I search for the pressure that brings the lattice parameter c of Cu6Pt (R-3m) to 43.258 Å ± 0.040 Å, calculating with r2SCAN in VASP. Runs are available at 0, 2.5, 5 and 10 GPa and at no other settings.

The first run, at 0 GPa, gives 43.485 Å. My current result is too high, and pressure usually shortens the lattice parameters. I therefore chose 2.5 GPa and obtained 43.242 Å.

It matches the target of 43.258 Å within the tolerance. Search complete. By interpolation, the setting for exactly 43.258 Å is about 2.34 GPa.